The question here is which of 9 crystals of space group P-3m1 that contain carbon has a minimum direct gap of 0.332 eV, within 0.050 eV. The minimum direct gap is calculated for one candidate at a time with PBE in Quantum ESPRESSO. Each candidate's volume per atom has been calculated before, and the table below summarizes these results.

```
candidate  volume per atom (Å³)
Cs2PdC2                  30.288
Y3C2I                    20.999
Rb2PtC2                  27.124
K2PdC2                   24.428
Rb2PdC2                  27.297
Rb4AuRhC4                27.758
Cs2PtC2                  29.858
Na2PtC2                  18.732
Rb4AuIrC4                27.676
```

Among crystals of space group P-3m1 that contain carbon, earlier results show that those with a larger volume per atom mostly have a larger minimum direct gap. This guides the choice of the next candidate.

The first candidate is K2PdC2, whose minimum direct gap comes out as 1.436 eV. This is too high, so the next candidate should have a smaller volume per atom. The choice is Na2PtC2, whose volume per atom is 18.732 Å³, and it gives 0.362 eV. This crystal is therefore the one the search was looking for, and the search ends after two runs.